The goal is a density of states near the Fermi level of 1.02 states/eV per atom for Co2Rh (P-3m1), with a tolerance of 0.01 states/eV per atom. We vary the biaxial strain in the (0001) plane and calculate each case with PBEsol in VASP. Runs can only be made at -1, 0, +1 and +2 %.

We start at +1 %. The result is 1.10 states/eV per atom. The result is too high, but one point alone does not show the direction. A second run at 0 % gives 1.06 states/eV per atom. From the last two points, a straight line predicts the target at roughly -1.0 %. At -1 %, the nearest available setting, we get 1.02 states/eV per atom. We are now within the tolerance, and the search is complete.